## Determination of the strain along [11-20] under uniaxial stress that gives Al3Ga2In3N8 (P3m1) the required transverse strain

The strain along [11-20] under uniaxial stress is varied until the transverse strain of Al3Ga2In3N8 (P3m1) equals -0.652 % to within 0.060 %. Each run is a calculation with PBE in VASP 6.6.1. Runs can be carried out at -2.4, -1.2, +1.2 and +2.4 % only.

A first calculation is carried out at -2.4 %. It gives 0.596 %.

The present value is too high. As a crystal that is stretched in one direction usually shrinks across it, the appropriate next setting is +1.2 %. The calculation at this setting gives -0.306 %.

On a linear estimate from the last two runs, the target lies near +2.6 %. The closest setting available is +2.4 %, and the result there is -0.620 %.

As this lies within the tolerance, the search terminates here.